## Finding the biaxial strain in the (001) plane that gives ZnAl2P2I2 (C2) a chosen band gap

Using PBE in GPAW, we search for the biaxial strain in the (001) plane that gives ZnAl2P2I2 (C2) a band gap of 1.208 eV, within 0.010 eV. At settings other than -2, -1, 0, +1 and +2 %, no runs could be done.

At 0 %, the first calculation gives 1.100 eV. This is too low, and one run does not show which way to go, so a second run is made at +2 %. It gives 1.009 eV. A linear estimate from the last two runs puts the target at about -2.4 %, so the next run is at -2 %, the nearest setting available. It gives 1.211 eV. This meets the target within the tolerance, which ended the search.

The complete set of runs, in the order in which they were made, is shown in the table below.

```
strain (%)	band gap (eV)
0	1.100
2	1.009
-2	1.211
```